**Search among crystals that contain indium for a target effective hole mass**

Question: which of 10 crystals that contain indium has an effective hole mass of 0.65 mₑ, within 0.02 mₑ? The effective hole mass is calculated with r2SCAN+D3(BJ)-ATM in the unnamed code, one candidate at a time. Known minimum direct gap, taken from earlier calculations, per candidate:

```
candidate     structure  minimum direct gap (eV)
Al2GaIn2As5         R3m                     0.68
GaIn5N6            P31m                     0.32
Al3InN4            P3m1                     1.85
InS              P6_3mc                     1.26
AlGaIn2Sb3As         Cm                     0.46
In4As3P            Cmm2                     0.37
Ga3InTe2Se2        P3m1                     0.60
In5BN6             P31m                     0.44
Al2GaIn2N5          R3m                     1.10
In2Ag2SeS3           C2                     0.74
```

Earlier results for crystals that contain indium show that a larger minimum direct gap mostly goes with a larger effective hole mass. This guides the choice.

Run 1 is GaIn5N6. Its effective hole mass comes out as 0.13 mₑ. The result is below the target. InS has a larger minimum direct gap (1.26 eV) and is tried next. It gives 0.35 mₑ. This is too low. The next candidate is Al3InN4, whose minimum direct gap is larger, at 1.85 eV. It gives 0.76 mₑ. Status: no match. Expected minimum direct gap range: 1.26 eV to 1.85 eV, from the results so far and the search rule. Untried candidates in this range: none. Closest result: Al3InN4, with 0.76 mₑ.